Target strain normal to the plane of Mg2TiO4 (Imma) and the corresponding biaxial strain in the (010) plane

The question is at which biaxial strain in the (010) plane the strain normal to the plane of Mg2TiO4 (Imma) comes to 0.93 %, within 0.20 %. It was answered by calculations with MACE-MPA-0 using MACE. Only the values -3, -1.5, +1.5 and +3 % can be sampled in the calculations.

A first run was made at -3 % and gave 2.22 %. Because a crystal that is stretched in a plane usually gets thinner across it, a value that is too high indicates on which side the next setting should lie. Accordingly, +1.5 % was tried, with a result of -0.91 %. By a linear estimate, the target is reached at about -1.1 %. The run at the nearest setting, -1.5 %, yielded 1.04 %. The target of 0.93 % was thus met within the tolerance, and no further runs were made.